Worked example: the pressure at which Si6GeSn (P-42m) reaches a given density

At what pressure does the density of Si6GeSn (P-42m) reach 3.473 g/cm³, to within 0.010 g/cm³? We answer this with calculations using PBEsol in VASP. The settings at which a run can be made are 0, 1.5, 3 and 6 GPa, and none besides.

A first calculation at 0 GPa yields 3.408 g/cm³.

As the current value is too low and pressure raises the density, the search moves to 3 GPa. This gives 3.527 g/cm³.

A linear estimate from the last two runs puts the target at roughly 1.6 GPa. The nearest setting we can use is 1.5 GPa, and there the result is 3.469 g/cm³.

This is within the tolerance, so the search stops here.